Finding a crystal with a given minimum direct gap among crystals of space group P2_1/m

This search goes through 12 crystals of space group P2_1/m to find one with a minimum direct gap of 1.15 eV, within 0.06 eV. Candidates are calculated one by one with r2SCAN+D3(BJ), using VASP.

Before choosing, we collect what is already known. Earlier calculations provide the volume per atom for each candidate:

```
candidate  volume per atom (Å³)
W2SeS3                     18.7
Sb4Se3S3                   26.1
AgCNO                      14.1
ZrSeS                      24.3
P4S5                       22.7
HfS3                       20.2
BiSbTe3                    34.0
V2O5                       11.2
HfSeS                      23.8
ZrS3                       20.8
Sn2SeS3                    23.9
ScSbTe2Se                  30.2
```

Earlier results for crystals of space group P2_1/m show that those with a larger volume per atom mostly have a smaller minimum direct gap. This rule guides the choice of the next candidate. Candidate 1 is BiSbTe3, with a calculated minimum direct gap of 0.50 eV. This is too low, so the next candidate should have a smaller volume per atom. We take Sb4Se3S3, whose volume per atom is 26.1 Å³. It gives 1.19 eV. This crystal meets the target of 1.15 eV within the tolerance. The search ends here, after two runs.